Calculations with MACE-MPA-0, run in MACE, are used to find the biaxial strain in the (0001) plane at which W3Mo5N8 (P-6m2) has a mean nearest-neighbour distance of 2.159 Å to within 0.001 Å. The choice of setting is confined to -2.25, -1.5, -0.75 and 0 %.

First run: 2.155 Å at −0.75 %.

0 % is chosen next because the value is too low and stretching a crystal usually moves its atoms apart. It gives 2.159 Å.

That is close enough to 2.159 Å, and the search finishes here.